## Reaching a target mean nearest-neighbour distance in MgTi2O5 (Cmcm) by adjusting the share of Ti replaced by Zr

The question is at which share of Ti replaced by Zr the mean nearest-neighbour distance of MgTi2O5 (Cmcm) reaches 1.88 Å, within 0.01 Å. Calculations with HSE06 in the unnamed plane-wave code are used to answer it. The accessible settings are limited to 0, 25, 50, 75 and 100 %.

At 25 %, the first calculation gives 1.91 Å. Since the value is too high and one run gives no trend, a further run follows at 75 %. It gives 1.98 Å. Fitting a straight line through the last two runs suggests about 4 %. At 0 %, the nearest available setting, the value is 1.88 Å. This meets the target of 1.88 Å within the tolerance. Three runs were needed in total.